Goal: find the pressure at which the density of ScInO3 (R3c) reaches 5.81 g/cm³, within 0.02 g/cm³. Calculated with PBEsol in CP2K. The available settings are 0, 3, 6, 9 and 12 GPa. Nothing in between can be run.

Initial setting 0 GPa. Got 5.61 g/cm³. Value too low at this point. Pressure raises the density, so we try 3 GPa next. The run gives 5.71 g/cm³. By a straight line through the last two points, the target lies at about 6.0 GPa. The run at 6 GPa, the closest setting available, gives 5.80 g/cm³. This is within the tolerance of the target. The search ends.

The runs above, listed in order:

| pressure (GPa) | density (g/cm³) |
|---|---|
| 0 | 5.61 |
| 3 | 5.71 |
| 6 | 5.80 |